**Screening of crystals of two elements for a given longitudinal speed of sound**

The aim was to find which of 12 crystals of two elements has a longitudinal speed of sound of 3.292 km/s, within 0.200 km/s. Candidates were calculated one after another using PBEsol in GPAW 26.7.0.

Each candidate is listed below with its known mean atomic mass.

```json
[
  {"candidate": "OsB2 (P6_3/mmc)", "mean atomic mass (u)": 71},
  {"candidate": "CaO (rock salt)", "mean atomic mass (u)": 28},
  {"candidate": "Li3Ag (P6_3/mmc)", "mean atomic mass (u)": 32},
  {"candidate": "BaAl2 (cubic Laves)", "mean atomic mass (u)": 64},
  {"candidate": "ZrHg3 (Cu3Au type)", "mean atomic mass (u)": 173},
  {"candidate": "AgPd3 (Cmmm)", "mean atomic mass (u)": 107},
  {"candidate": "LuGa3 (Cu3Au type)", "mean atomic mass (u)": 96},
  {"candidate": "SiO2 (P3_221)", "mean atomic mass (u)": 20},
  {"candidate": "SrSe (rock salt)", "mean atomic mass (u)": 83},
  {"candidate": "WSi2 (P6_222)", "mean atomic mass (u)": 80},
  {"candidate": "MoN (WC type)", "mean atomic mass (u)": 55},
  {"candidate": "Hg2Ir (P4/mmm)", "mean atomic mass (u)": 198}
]
```

Among crystals of two elements, a higher mean atomic mass mostly goes with a lower longitudinal speed of sound, according to earlier results. We use this to guide the search. SiO2 was calculated first and gave a longitudinal speed of sound of 5.722 km/s. The last result exceeded the target. We therefore moved to a higher mean atomic mass and calculated LuGa3 (96 u), obtaining 3.956 km/s. The last two results define a straight line that reaches the target at a mean atomic mass of about 125 u. The nearest remaining candidate, AgPd3 with 107 u, gave 4.690 km/s. AgPd3 did not follow the rule of thumb, since its result lay further from the target. The mean atomic mass is thus only a partial guide. With the result above the target, we turned to ZrHg3, whose mean atomic mass of 173 u is higher. It yielded 3.252 km/s. It is therefore the crystal that was looked for. The search required four runs.